Among 11 films with (010) faces, one with an ionisation energy of 5.88 eV within 0.08 eV is searched for. Each candidate is calculated in turn with PBE0@PBE using GPAW 26.7.0. All structures had been relaxed with PBEsol before the values were calculated. Values of band gap already calculated for the candidates are collected in the following table.

| candidate | crystal structure | film | band gap (eV) |
|---|---|---|---|
| Si2N2O(010) | Cmc2_1 | 8.3 Å | 5.231 |
| Al2GaIn3N6(010) | Cm | 5.0 Å | 2.262 |
| AlGaB2N4(010) | Cm | 7.1 Å | 4.116 |
| AlGaIn3As5(010) | Cm | 6.3 Å | 1.505 |
| MgZnO2(010) | Cm | 4.9 Å | 4.646 |
| Zn3CdO4(010) | Cm | 6.6 Å | 3.437 |
| LiAsSe2(010) | Cc | 8.1 Å | 1.967 |
| Al2In2As3P(010) | Cm | 6.2 Å | 1.616 |
| Al6SbAsP4(010) | Cm | 17.9 Å | 1.849 |
| ZnSb(010) | Pbca | 3.8 Å | 2.081 |
| GaIn2As2P(010) | Cm | 8.3 Å | 2.457 |

In choosing among the candidates, use is made of the observation that, for films with (010) faces, a larger band gap mostly goes with a higher ionisation energy. An ionisation energy of 6.28 eV is obtained for Al2GaIn3N6(010), the first candidate. The result is too high. Al2In2As3P(010), whose band gap is smaller at 1.616 eV, follows and gives 5.92 eV. The crystal sought is thus identified after two runs.